The question is which of 11 crystals of space group Cmcm has a minimum direct gap of 1.01 eV, to within 0.08 eV. The minimum direct gap is calculated for one candidate at a time with rVV10 in the unnamed code.

For each candidate, the volume per atom from previous calculations is listed below.

```
candidate,volume per atom (Å³)
Pb3TeO6,20.82
Pb3SeO6,19.54
PbTe,35.42
PbS,26.98
Pb3SO6,18.32
AuC2N3,14.18
LiC2N3,11.19
AgC2N3,14.14
MgS,20.41
CuC2N3,13.42
ZnS,19.22
```

As a guide: in earlier results for crystals of space group Cmcm, a larger volume per atom usually came with a smaller minimum direct gap.

A first run on AgC2N3 returns a minimum direct gap of 2.97 eV. That is too high, so a crystal with a larger volume per atom is next: PbS, whose volume per atom is 26.98 Å³. It gives 1.04 eV. This crystal is the one sought, and the search ends.